Data on crystals of space group P-3m1: selection by lattice thermal conductivity at 300 K

Which of 9 crystals of space group P-3m1 has a lattice thermal conductivity at 300 K of 3.89 W/(m K), within 0.40 W/(m K)? The lattice thermal conductivity at 300 K is calculated for one candidate at a time, with PBEsol in VASP 6.6.1. The following table lists the candidates together with their transverse speed of sound, taken from earlier calculations.

| candidate | transverse speed of sound (km/s) |
|---|---|
| CaBe2As2 | 3.483 |
| BaMg2Bi2 | 1.932 |
| SrCd2P2 | 2.647 |
| AlGa2N3 | 5.154 |
| NaLi2LaBi2 | 2.130 |
| NaLi2LaSb2 | 2.612 |
| CaZn2P2 | 3.413 |
| SrZn2P2 | 3.085 |
| Lu2InN3 | 3.192 |

The choice was guided by earlier results for crystals of space group P-3m1, in which the lattice thermal conductivity at 300 K is mostly higher where the transverse speed of sound is higher. CaZn2P2 is calculated first. A lattice thermal conductivity at 300 K of 6.83 W/(m K) is obtained. Since the value is too high, a candidate with a lower transverse speed of sound is chosen. SrZn2P2 (3.085 km/s) gives 8.71 W/(m K). Contrary to the rule of thumb, SrZn2P2 lies further from the target. The transverse speed of sound alone therefore does not decide the result, and the search goes on. With the result too high, NaLi2LaSb2 is taken next, as its transverse speed of sound of 2.612 km/s is lower. It gives 3.90 W/(m K). The target of 3.89 W/(m K) is matched within the tolerance by this crystal, and the search was closed after three runs.